Finding the pressure that gives WO3 (Pbcn) a target volume per atom

We ask at which pressure the volume per atom of WO3 (Pbcn) reaches 12.21 Å³, within 0.10 Å³. We answer this with HSE06 calculations in the unnamed plane-wave code. Calculations are available only at 0, 4, 8 and 12 GPa.

Our first run uses 0 GPa and returns 13.81 Å³. The result to date is too high. The next step follows from the fact that pressure lowers the volume per atom. Setting 4 GPa gives 12.85 Å³.

The last two runs define a straight line. This line meets the target at about 6.7 GPa. We use 8 GPa, the nearest available setting, and obtain 12.25 Å³. With this result inside the tolerance, the search stops.